Crystals that contain cadmium: selection by formation energy

One of 14 crystals that contain cadmium is to be found whose formation energy is −2.136 eV/atom, to within 0.070 eV/atom. PBE calculations in SIESTA treat one candidate at a time.

Known beforehand is the mean atomic mass of every candidate:

```
candidate,structure,mean atomic mass (u)
Mg2Cd3O5,R3m,47
CdHg2Te2S,Imm2,133
ZnCd3O4,Imm2,58
InCdS2Br,C2/m,74
CdNiO2,Fd-3m,51
CdRh2Pb3,Fmm2,157
Zr4CdSnC2,P-6m2,78
InCdAg2,Pmm2,111
Mg2TlCd,F-43m,91
Cd2Bi2O7,Fd-3m,69
Cr2CdS4,spinel,49
Cd7Ge,P4/mmm,107
Al2CdGeO6,R3,33
Zn3Cd3Se2S4,P3m1,68
```

For crystals that contain cadmium, a higher mean atomic mass has mostly gone with a higher formation energy in earlier results, and the choice follows this.

First candidate: Cd2Bi2O7, with −0.799 eV/atom.

Too high, so next a crystal with a lower mean atomic mass: Al2CdGeO6, at 33 u. It gives −2.099 eV/atom.

With this result the target −2.136 eV/atom is met, and this crystal is the answer.